We seek the strain along [010] under uniaxial stress that brings the uniaxial stress of NiPdGe2 (Pmn2_1) to −3.4 GPa. The tolerance is 0.3 GPa. Calculations use PBEsol in VASP. Calculations are available only at -2.4, -1.2, +1.2 and +2.4 %.

The first run, at +1.2 %, gives 1.3 GPa. Because more stretching needs more tensile stress, a result that is too high points to −1.2 %. That setting gives −1.7 GPa. A straight line through the last two runs reaches the target at about −2.6 %. The nearest available setting is −2.4 %. It gives −3.4 GPa. The result lies within the tolerance. The search ends after three runs.